## A search of crystals of three elements for a given bulk modulus

Given 10 crystals of three elements, we look for one whose bulk modulus equals 90.4 GPa within 6.0 GPa, calculating candidates one by one with PET-OMat-S in UPET. For each candidate, the volume per atom from earlier calculations is:

```
candidate          volume per atom (Å³)
CaYMg4 (P-6m2)                    26.95
Cr4AlS8 (F-43m)                   16.19
Al5Fe2Ni3 (C2/m)                  11.88
Pt2RhIr (P3m1)                    14.98
Al4CoNi3 (Im-3m)                  11.94
Ni2CuSb (Heusler)                 13.36
VHI (P6_3/mmc)                    23.39
Hf5P4C (I4/m)                     16.95
Al5GaN6 (P31m)                    10.81
TiMnRh2 (Heusler)                 14.48
```

Earlier results for crystals of three elements show that those with a larger volume per atom mostly have a lower bulk modulus. This guides the choice of the next candidate. Start with Pt2RhIr. The result is 256.6 GPa. The result exceeds the target. We therefore choose VHI, whose volume per atom is larger (23.39 Å³), and obtain 38.6 GPa. This is too low, so a crystal with a smaller volume per atom is tried next: Hf5P4C, whose volume per atom is 16.95 Å³. It gives 141.8 GPa. The search for a crystal with 90.4 GPa ends without a match. The rule and the results so far place the required volume per atom between 16.95 Å³ and 23.39 Å³. No untried candidate has volume per atom in this range. The closest of the computed values was that of Hf5P4C, namely 141.8 GPa.